Sought: the biaxial strain in the (0001) plane at which BN (P6_3/mmc) has an in-plane stress of -13.9 GPa, within 3.0 GPa. Calculated with LDA in GPAW 26.7.0. Calculations can be run at -2.4, -1.2, +1.2 and +2.4 % only.

The search starts at +2.4 %, with a result of 25.0 GPa. So far the result is too high, and because more stretching needs more tensile stress, the search moves to +1.2 %: 13.2 GPa. Taking the last two runs as a straight line, the target falls at about -1.6 %. The closest setting available, -1.2 %, yields -14.8 GPa. This is within the tolerance. The search is complete after three runs.

The table below gives every run in order of execution.

| strain (%) | in-plane stress (GPa) |
|---|---|
| 2.4 | 25.0 |
| 1.2 | 13.2 |
| -1.2 | -14.8 |